**Candidates among crystals that contain chromium for a wanted density**

Here is how I searched 13 crystals that contain chromium for a density of 6.73 g/cm³, within 0.30 g/cm³. The runs used PBE in the unnamed plane-wave code, one candidate at a time. Each candidate's mean atomic mass was already available:

```
candidate  structure  mean atomic mass (u)
TiTa2CrW2       C2/m                 138.2
ZrHfCrN3        I4mm                  60.6
KYCr2O6       P4/mmm                  32.8
TaCrMoC3        P3m1                  60.8
Cr4O5           Cmcm                  32.0
Nb4CrCN4         R3m                  49.2
Hf2TiCrN4       P2/m                  64.1
CrWN2          P-3m1                  66.0
Cr3MoO8           Pm                  31.7
KCrP2S7           C2                  34.3
CrAlCoSb        P2_1                  64.9
NbCrW2P2        P4mm                  95.8
Cr3Fe3Ge2      P-6m2                  58.6
```

The choice follows a trend seen for crystals that contain chromium: where the mean atomic mass is higher, the density is mostly higher too.

The first run was for NbCrW2P2. It gave a density of 10.88 g/cm³. That is too high, so I picked a crystal with a lower mean atomic mass: ZrHfCrN3, at 60.6 u. It gave 8.96 g/cm³. The result was above the target. So I went to a lower mean atomic mass and chose KCrP2S7 (34.3 u). That gave 2.26 g/cm³. Drawing a straight line through the last two points gives a mean atomic mass of roughly 51.8 u. Nb4CrCN4, at 49.2 u, is the nearest one left. It gave 7.75 g/cm³. The search came up empty after four runs. For a target of 6.73 g/cm³, the results and the search rule say the mean atomic mass should lie between 34.3 u and 49.2 u. No untried candidate does. Nb4CrCN4 was the closest, at 7.75 g/cm³.